We want to know at what strain along [010] under uniaxial stress the density of PdPtSe4 (P2_1/c) comes to 7.680 g/cm³, give or take 0.008 g/cm³. To find out, we run rev-vdW-DF2 in VASP. The available settings are 0, +1, +2 and +3 %. Nothing in between can be computed.

The first setting is +2 %, which gives 7.567 g/cm³.

We know that stretching a crystal usually lowers its density. With the current value too low, that points towards +1 %, and the run there gives 7.622 g/cm³.

A linear estimate from the last two runs points to about −0.1 %. We take 0 %, the closest available setting, and get 7.683 g/cm³.

This is within the tolerance of the target, so the search stops here.